The target here is an ionisation energy of 3.813 eV for C (P6_3/mmc), accepted within 0.020 eV. Runs at different values of the thickness of a hydrogen-capped film with (0001) faces are calculated with HSE06@PBE in GPAW until one meets it. Before these calculations, the structures had been relaxed with a different method, PBEsol. Only the settings 6.2, 8.3, 10.4 and 12.5 Å can be computed.

A first run is made at 6.2 Å. It gives 4.129 eV.

The first run used the setting at one end of the available range, and its result was too high. Only settings on one side of it remain, so the next run uses 10.4 Å, which gives 3.813 eV. That is close enough to the target of 3.813 eV, and the search stops after two runs.